We want to know at which pressure the lattice parameter a of ScTaO4 (P-4m2) comes to 3.482 Å, give or take 0.002 Å. The calculations were done with PET-OMat-S in UPET 0.3.1. Keep in mind that we can run it at 0, 3, 6 and 9 GPa, and at no other setting.

Starting at 0 GPa, the result was 3.519 Å.

The value so far is too high. Since pressure usually shortens the lattice parameters, the next setting belongs on the side that corrects this, so I tried 6 GPa, which gives 3.493 Å.

Drawing a straight line through the last two results puts the target at roughly 8.5 GPa. The closest setting I could use was 9 GPa, and it gave 3.481 Å.

That meets the target within the tolerance, so there was no need to go further. In all, the search used three runs.

The table below lists every run from the steps above, in the order they were done.

| pressure (GPa) | a (Å) |
|---|---|
| 0 | 3.519 |
| 6 | 3.493 |
| 9 | 3.481 |